## Using the thickness of a film with (110) faces to reach a target electron affinity for MgO (rock salt)

Suppose we need the electron affinity of MgO (rock salt) to be 2.26 eV, to within 0.02 eV. At which thickness of a film with (110) faces does that happen? Calculations with HSE06@PBE in GPAW can tell us. As a preparation step, all crystal structures were relaxed with PBEsol. In this tutorial, the only settings we can run are 4.5, 7.4, 10.4 and 13.4 Å.

Our first try is at 7.4 Å, and it gives 2.41 eV. Too high so far. One run is not enough to tell the direction, so the next calculation is at 13.4 Å, giving 2.25 eV. That is within the tolerance of the target, so the search is finished.